## Selecting from crystals that contain niobium by density of states near the Fermi level

The search covers 12 crystals that contain niobium. Sought: a density of states near the Fermi level of 0.800 states/eV per atom within 0.020 states/eV per atom, calculated with LDA in GPAW, one candidate per run.

Mean nearest-neighbour distance of each candidate, from earlier calculations:

```
candidate  structure  mean nearest-neighbour distance (Å)
NbMo        I4_1/amd                                 2.74
KScNb2O6       I-42m                                 2.07
NbAl6Co         C2/m                                 2.61
TaNbRu6       P4/mmm                                 2.70
Nb4Al3        P6/mmm                                 2.59
NbNi3         I4/mmm                                 2.51
NbAlNi2      Heusler                                 2.54
HfNb2MoC4       C2/m                                 2.19
NbRh          P4/mmm                                 2.75
TaNbP2         P-6m2                                 2.51
NbIr          P4/mmm                                 2.76
Nb2GaC      P6_3/mmc                                 2.31
```

The choice of candidate relies on earlier results for crystals that contain niobium, in which a larger mean nearest-neighbour distance mostly came with a higher density of states near the Fermi level.

The first candidate, TaNbP2, gives 0.185 states/eV per atom. Since the value is below the target, NbRh follows, with its larger mean nearest-neighbour distance of 2.75 Å. It gives 0.796 states/eV per atom. That matches the target within tolerance. The search ends with this crystal.